Among 12 films that contain fluorine, we seek one with an electron affinity of 7.87 eV to within 0.20 eV, calculating the electron affinity with PBE in the unnamed code for one candidate at a time.

The table below gives the mean nearest-neighbour distance of each candidate, taken from previous calculations.

| candidate | crystal structure | film | mean nearest-neighbour distance (Å) |
|---|---|---|---|
| NaFeF3(110) | Cmcm | 12.1 Å | 2.0730 |
| Cd3Br2F4(111) | – | 10 Å, Br at the surface | 2.4565 |
| SrClF(100) | P4/nmm | 10.4 Å | 2.6344 |
| KAlF4(100) | I-4m2 | 7.3 Å | 1.8655 |
| SrF2(111) | fluorite | 10.2 Å | 2.5156 |
| BaF2(001) | Pnma | 16.0 Å | 2.6103 |
| CoF3(10-10) | R-3c | 7.4 Å | 1.8283 |
| LuYSe2F2(11-20) | R-3m | 6.1 Å | 2.4560 |
| Na2FeCoF6(110) | C2/m | 8.9 Å | 2.0406 |
| SnF2(001) | P4_12_12 | 6.4 Å | 2.1689 |
| RbF(001) | rock salt | 23.0 Å | 2.8465 |
| CdF2(111) | fluorite | 12.7 Å | 2.3737 |

Earlier results for films that contain fluorine indicate that those with a larger mean nearest-neighbour distance mostly have a smaller electron affinity, and this trend guides the choice of candidates.

1. We begin with NaFeF3(110), for which the electron affinity is 3.68 eV.
2. The result is below the target, so CoF3(10-10), with a smaller mean nearest-neighbour distance of 1.8283 Å, is calculated next and gives 7.74 eV.

As this matches the target within the tolerance, the crystal sought has been found and the search terminates.